The question addressed here is what biaxial strain in the (0001) plane gives TiMnO3 (R-3) a maximum atomic spin moment of 4.05 μB, allowing a deviation of 0.01 μB. It is answered by calculations with PBEsol in GPAW. The setting may take the values -4.5, -3, -1.5 and 0 % and no others.

The search begins at -4.5 %, where the result is 4.00 μB. With the first run at the outermost setting and its value too low, only settings on the opposite side are left to consider. The next run, at -1.5 %, gives 4.09 μB. According to a straight line through the last two values, the target should be met at roughly -2.8 %. The run at -3 %, the nearest setting available, gives 4.05 μB. The tolerance is satisfied with this run, which concludes the search after three runs.